PBEsol+D3(BJ) calculations in Quantum ESPRESSO 7.5, one candidate at a time, seek a minimum direct gap of 0.98 eV (within 0.09 eV) among 15 crystals that contain sulfur. Before these calculations, each structure was relaxed with PBEsol. The candidates, with their known mean atomic mass:

| candidate | mean atomic mass (u) |
|---|---|
| LiCuS2 (Pnnm) | 34 |
| KLaS2 (R-3m) | 61 |
| MgCd3Se2S2 (Cmm2) | 73 |
| ZnCd3Se2S2 (Cmm2) | 78 |
| Zn6TeSeS4 (P3m1) | 61 |
| Zn7Se3S4 (R3m) | 59 |
| MgZnCd2S4 (P3m1) | 55 |
| Cd3SeS2 (P3m1) | 80 |
| MgZn3S4 (P3m1) | 44 |
| ZnCd2S3 (Imm2) | 64 |
| Cd2HgS3 (Imm2) | 87 |
| CdS (zinc blende) | 72 |
| InS (Pnnm) | 73 |
| Mg8SeS7 (P3m1) | 31 |
| KSbS2 (C2/c) | 56 |

Earlier results for crystals that contain sulfur show that a higher mean atomic mass mostly goes with a smaller minimum direct gap. This guides the choice among the candidates. Starting with MgZnCd2S4 gives 1.51 eV. Too high. Next is ZnCd2S3, whose mean atomic mass is higher at 64 u, giving 1.20 eV. A straight line through the last two points calls for a mean atomic mass of about 70 u. CdS, whose mean atomic mass is 72 u, comes nearest and gives 0.97 eV. With the result inside the tolerance of the target, this crystal is the one sought. The search took three runs.